Looking among crystals of space group I4/mcm for a given maximum zone-centre phonon frequency without LO shift

Aim: find which of 10 crystals of space group I4/mcm reaches a maximum zone-centre phonon frequency without LO shift of 399 cm⁻¹, give or take 20 cm⁻¹. Method PBEsol, program VASP, one crystal at a time.

The mean nearest-neighbour distance of every candidate is known from earlier calculations. I list them here.

```
candidate	mean nearest-neighbour distance (Å)
CaBe2N2	1.8135
Al5Ru	2.5547
Cd2Pd	2.7591
Zr2Ni	2.6757
GaTlS2	2.5013
SrHfO3	2.1704
Zr2Ga	2.7993
GaTlTe2	2.8377
GaTlSe2	2.6303
CuBi2	2.9326
```

For crystals of space group I4/mcm, earlier results suggest that the maximum zone-centre phonon frequency without LO shift is mostly lower where the mean nearest-neighbour distance is larger. I pick candidates on that basis.

First candidate: Zr2Ni. Its maximum zone-centre phonon frequency without LO shift comes out as 225 cm⁻¹.

That is below the target. I move to a smaller mean nearest-neighbour distance and take GaTlS2 (2.5013 Å), which gives 370 cm⁻¹.

Below target, so I go to SrHfO3, with a smaller mean nearest-neighbour distance of 2.1704 Å, and get 827 cm⁻¹.

No match found. I made three runs in total. The data so far and the search rule suggest the crystal should have a mean nearest-neighbour distance from 2.1704 Å to 2.5013 Å, but every candidate left untried falls outside that range. The closest was GaTlS2 (370 cm⁻¹).